**Adjusting biaxial strain in its plane to reach a target mean nearest-neighbour distance in SnO (single layer)**

Calculations at the PBEsol level in SIESTA 5.4.2 are used here to find at which biaxial strain in its plane the mean nearest-neighbour distance of SnO (single layer) equals 2.2446 Å, within 0.0020 Å. The available settings are -2, -1, 0, +1 and +2 %, and runs at settings in between are not possible.

At 0 %, the first result is 2.2542 Å. So far the result is too high. It is known that stretching a crystal usually moves its atoms apart. Following this, the search moves to -2 % and obtains 2.2356 Å. The linear estimate through the last two points is about -1.0 %. At -1 %, the nearest setting available, the result is 2.2449 Å. The search is complete after three runs, since the value meets the tolerance.

Below, the runs described in this report are given in the order in which they were performed.

```
strain (%)  mean nearest-neighbour distance (Å)
0                                        2.2542
-2                                       2.2356
-1                                       2.2449
```